### Determination of the strain along [111] under uniaxial stress that gives GaPt3 (Cu3Au type) a specified density

The objective is a density of 17.870 g/cm³ for GaPt3 (Cu3Au type), to within 0.010 g/cm³, by adjusting the strain along [111] under uniaxial stress. Each run is a PET-OMat-S calculation in UPET. Only the following settings can be evaluated: -1.5, -0.75, 0, +0.75 and +1.5 %.

A first calculation at 0 % yields 17.784 g/cm³.

The value so far is too low. Since stretching a crystal usually lowers its density, the next run uses -0.75 %, which gives 17.830 g/cm³.

Using a linear estimate from the last two runs, the target lies at about -1.40 %. The nearest available setting, -1.5 %, gives 17.873 g/cm³.

This is within the tolerance of the target, and the search ends.

The table below lists each run described above, in the order performed.

| strain (%) | density (g/cm³) |
|---|---|
| 0 | 17.784 |
| -0.75 | 17.830 |
| -1.5 | 17.873 |